We wish to determine the share of Sb replaced by P that brings the heat capacity at 300 K of ScSb (rock salt) to 24.23 J/(K·mol of atoms), to within 0.09 J/(K·mol of atoms). The calculations are made in Quantum ESPRESSO with PBEsol. It should be kept in mind that runs are possible at 0, 25, 50, 75 and 100 % and at no other settings.

We begin at 50 % and obtain 23.74 J/(K·mol of atoms). So far the result is too low. To find out which direction raises it, we try 25 % and obtain 24.01 J/(K·mol of atoms). A straight line through the last two results reaches the target at about 5 %. The nearest available setting is 0 %, which gives 24.23 J/(K·mol of atoms). Since this value is close enough to the target of 24.23 J/(K·mol of atoms), the search is complete. It took three runs.